Problem: at which share of Zn replaced by Mg does the band gap of ZnO (zinc blende) reach 4.237 eV, within 0.100 eV? Calculations with PBE0@PBE in GPAW answer this. The structures used here are those relaxed with PBEsol. Admissible settings: 0, 25, 50, 75 and 100 %. No intermediate values can be computed.

Starting at 25 % gives 3.851 eV.
This is too low. One run does not show which way to go, so a second run is made at 50 %. It gives 4.489 eV.
Between 25 % and 50 % there is no further setting, and the target 4.237 eV falls between their results. Neither is within the tolerance. The best available setting is 50 %, which gives 4.489 eV. Interpolating linearly gives an estimate of about 40 %.